Among 10 crystals that contain aluminium, a crystal with a minimum direct gap of 5.6 eV, to within 0.1 eV, was sought. Candidates were calculated one after another with RPBE, using SIESTA 5.4.2. The crystal structures had been relaxed beforehand with PBEsol.

The mean atomic mass of each candidate was already known and is listed in the following table.

```
candidate   structure  mean atomic mass (u)
Sr2TaAlO6      P4/mmm                    48
AlInO3             Cc                    38
ScAl2GaO6          Cm                    26
Al2O3            Pbcn                    20
Y6AlGaN8         C2/m                    46
AlGa2SbAs2       Imm2                    73
YAl7N8           Cmmm                    24
Al5GaN6          P3m1                    24
Zn2AlInO5    P6_3/mmc                    39
AlGaO3            R3c                    29
```

In earlier results for crystals that contain aluminium, crystals whose mean atomic mass was higher mostly had a smaller minimum direct gap. Candidates were chosen with this in mind.

Starting with Sr2TaAlO6, the calculation gave 1.7 eV. The value lay below the target, so the search moved to a lower mean atomic mass. For Al2O3, with 20 u, the calculation gave 5.6 eV. The value agreed with the target of 5.6 eV, so this crystal was taken as the one sought.